### Crystals that contain lead: screening by band gap

Which of these 12 crystals that contain lead reaches a band gap of 1.632 eV within 0.090 eV? Running them in turn with LAK in VASP. Relaxation was done separately, with PBE.

Mean atomic mass for all candidates, known beforehand:

```
candidate   structure  mean atomic mass (u)
HfTi2Pb3O9       P4mm                    69
ZnPb3Se4         R-3m                   125
Ba2ZrPbO6      P4/mmm                    67
Pb2Bi          P6/mmm                   208
GePb3C2          P3m1                   120
Ba2PbO4        I4/mmm                    78
Pd5SnPb           R3m                   123
SrCaSnPbO6         Cm                    55
BaSn2PbO6        Amm2                    68
SnPbBiP           R3m                   141
ZrSn2Pb3O9      P-3m1                    73
Pb4TeSe2S         R3m                   143
```

For crystals that contain lead, a higher mean atomic mass mostly goes with a smaller band gap. That is from earlier results. We use it to pick the next candidate. Started with SnPbBiP. Got 0.000 eV. This is below the target, so a crystal with a lower mean atomic mass is next: HfTi2Pb3O9, with 69 u. It gives 2.334 eV. Linear estimate for mean atomic mass: 91 u. Ba2PbO4 is closest among those left, with 78 u. Value 1.688 eV. This is the crystal we were looking for. The search ends.